The task is to find, among 9 crystals that contain sulfur, a crystal with a band gap of 1.73 eV, within 0.07 eV. We calculate the band gap for one candidate after another, with r2SCAN0 in VASP. All structures had first been relaxed with PBEsol, and the calculations were then done on those structures.

For every candidate the mean atomic mass is known in advance, as listed below.

```
candidate             mean atomic mass (u)
Sr4TeS3 (Pm-3m)                       71.8
ZnHgS2 (P-4m2)                        82.5
CdPb2Se2S (Immm)                     119.5
VTl3S4 (I-43m)                        99.0
CdS (rock salt)                       72.2
AlCuTeS (I2_12_12_1)                  62.5
MnCdS2 (Cm)                           57.9
VTl3Se2S2 (Fmm2)                     110.8
Al2AgAuS4 (P222_1)                    60.9
```

Earlier results for crystals that contain sulfur show that those with a higher mean atomic mass mostly have a smaller band gap. We use this to guide the choice of candidates. We begin with AlCuTeS, which gives 2.63 eV. This is too high, so we turn to a crystal with a higher mean atomic mass: ZnHgS2, whose mean atomic mass is 82.5 u. It gives 2.52 eV. Since the value is too high, the next candidate should have a higher mean atomic mass. We take VTl3Se2S2, with 110.8 u, which gives 2.84 eV. For VTl3Se2S2, the value went the wrong way, contrary to the rule of thumb. The mean atomic mass evidently does not decide everything, and the search goes on. We are above the target, and a crystal with a higher mean atomic mass comes next: CdPb2Se2S, at 119.5 u. Its result is 1.74 eV. This crystal is the one we were looking for, so the search ends here.